The question in this part is which of 9 crystals that contain nitrogen has a mean nearest-neighbour distance of 2.19 Å, within 0.02 Å, where the mean nearest-neighbour distance is calculated for one candidate at a time with r2SCAN in the unnamed code. Since the mean atomic mass is already available for every candidate, it is given in the following table.

```
candidate          mean atomic mass (u)
YGa2N3 (P2_1/m)                   45.06
AlGaBN3 (Pm)                      24.92
HfSi5N8 (R-3m)                    30.78
TaNb3N4 (Pmm2)                    64.46
Ta2NbRuN4 (Pmm2)                  76.49
MgGa2SiN4 (I-42m)                 30.98
HfNbN (P4/nmm)                    95.13
InAlN2 (P3m1)                     42.45
Ti3NbAl2N2 (P3m1)                 39.81
```

The choice of candidates was guided by earlier results for crystals that contain nitrogen, which show that those with a higher mean atomic mass mostly have a larger mean nearest-neighbour distance as well.

The first calculation was done for Ta2NbRuN4, and the result is 2.13 Å.

This is too low, so the next candidate should have a higher mean atomic mass: HfNbN, with a mean atomic mass of 95.13 u, which gives 2.20 Å.

This is close enough to the target of 2.19 Å, so this crystal is the one that was sought, found after two runs.